**Screening crystals of space group F-43m that contain mercury for a given density of states near the Fermi level**

Among 10 crystals of space group F-43m that contain mercury, which one has a density of states near the Fermi level of 2.415 states/eV per atom, within 0.090 states/eV per atom? PBEsol calculations in VASP are run for one candidate at a time. Earlier calculations give the volume per atom of each candidate:

| candidate | volume per atom (Å³) |
|---|---|
| Zn2HgPb | 21.4 |
| LiNdMgHg | 23.4 |
| Na2HgSn | 23.3 |
| CaLiAlHg | 19.6 |
| Zn2HgSn | 20.3 |
| Ag2HgSi | 17.8 |
| Li2HgBi | 22.1 |
| Ag2HgSn | 20.2 |
| Ag2HgBi | 21.6 |
| KNdMgHg | 30.6 |

Trend for crystals of space group F-43m that contain mercury: larger volume per atom, mostly higher density of states near the Fermi level. Used to guide the search. Starting with Ag2HgSn gives a density of states near the Fermi level of 0.405 states/eV per atom. Too low, so the search moves to a larger volume per atom. KNdMgHg has 30.6 Å³ and gives 2.432 states/eV per atom. This is the one that was looked for, with the target of 2.415 states/eV per atom met.